This report covers a search among 13 films with (010) faces for an ionisation energy of 5.80 eV within 0.09 eV. Each candidate is calculated separately with LDA in SIESTA. Structures used here come from an earlier relaxation with PBE.

Starting point: band gap per candidate, from earlier calculations.

| candidate | crystal structure | film | band gap (eV) |
|---|---|---|---|
| Bi2Sb2Te5Se(010) | Cm | 6.4 Å | 0.41 |
| AlGaTlP3(010) | Imm2 | 6.0 Å | 0.32 |
| HfNbO4(010) | Pmmn | 7.2 Å | 0.16 |
| Al2SbP(010) | Cm | 10.4 Å | 0.71 |
| Ga3InN4(010) | Cm | 8.3 Å | 1.04 |
| YScN2(010) | C2/m | 8.3 Å | 0.28 |
| Si2GeN4(010) | P2_1/m | 7.5 Å | 0.83 |
| Ta2O5(010) | Pmmn | 6.6 Å | 1.74 |
| ZrO2(010) | P2_1/c | 7.9 Å | 2.46 |
| GaIn5As6(010) | Cm | 13.0 Å | 0.44 |
| TaNbO5(010) | P2_1/m | 7.7 Å | 2.25 |
| Si7Ge(010) | Cmm2 | 9.5 Å, H-capped | 0.67 |
| Ga2Se3(010) | Cc | 18.0 Å | 1.05 |

For films with (010) faces, earlier results link a larger band gap to a mostly higher ionisation energy. The next candidate is chosen on that basis. First candidate: TaNbO5(010). Calculated ionisation energy: 6.62 eV. The value exceeds the target. Next is Ta2O5(010), which has a smaller band gap (1.74 eV). Result: 5.80 eV. That matches the target of 5.80 eV, so this crystal is the one sought. The search is complete after two runs.